The mean nearest-neighbour distance of TaNbN2 (Imm2) depends on the thickness of a film with (100) faces. Runs with PET-OMat-S in UPET 0.3.1 are used to find where it comes to 2.1585 Å, within 0.0020 Å. Runs can only be done at 4.4, 5.9, 7.3 and 8.8 Å. Nothing in between is available.

The search begins at 7.3 Å, with a result of 2.1494 Å. This is too low, and a single run does not show which way to go. A second run at 8.8 Å gives 2.1577 Å. With 2.1577 Å at 8.8 Å, the target is reached.